## Effect of strain along [1-100] under uniaxial stress on the volume per atom of TaVN2 (P-6)

Calculations with PBEsol in VASP were run to find the strain along [1-100] under uniaxial stress that brings the volume per atom of TaVN2 (P-6) to 10.144 Å³, within 0.007 Å³. At present, runs can be set up at -0.75, 0, +0.75 and +1.5 % only.

At +0.75 %, the first run gives 10.157 Å³.

So far the value is too high. Since stretching a crystal usually gives it more volume, the next setting lies on the side that corrects this, and 0 % gives 10.122 Å³.

No setting reaches the target. The results for the neighbouring settings 0 % and +0.75 % lie on either side of 10.144 Å³, but neither is within the tolerance. Closest is +0.75 %, at 10.157 Å³. A straight line between the two results crosses 10.144 Å³ at about +0.47 %.